We ask at which pressure the density of Li2TaNbO6 (P4/m) reaches 5.61 g/cm³, within 0.01 g/cm³, and answer with PBE calculations in VASP. Runs are available at 0, 1.5, 3 and 6 GPa and at no other setting.

A first calculation at 0 GPa gives 5.51 g/cm³. With the value too low, the study turns to the side that the physics favours, because pressure raises the density. It runs 1.5 GPa and obtains 5.56 g/cm³. From the last two runs, a linear estimate puts the target at about 3.0 GPa. The run at 3 GPa, the nearest available setting, returns 5.62 g/cm³. This falls inside the tolerance, and no further run is needed.